# Choice of strain along [001] under uniaxial stress for a target c-axis lattice thermal conductivity at 300 K in AlIn2N3 (I-4m2)

Task: find the strain along [001] under uniaxial stress that brings the c-axis lattice thermal conductivity at 300 K of AlIn2N3 (I-4m2) to 46.84 W/(m K) (tolerance 0.05 W/(m K)). Method: PBEsol, program: VASP. Runs can be carried out at 0, +1.2, +2.4 and +3.6 % and at no other setting.

First run: 0 %, result 47.88 W/(m K). The first run, made at the end of the available range, gave too high a value. This leaves the settings on one side only. Of these, +2.4 % is next, and it yields 47.29 W/(m K). Fitting a straight line to the last two runs gives roughly +4.2 %. The closest setting is +3.6 %, where the value is 46.81 W/(m K). The tolerance is met, so no further run is needed.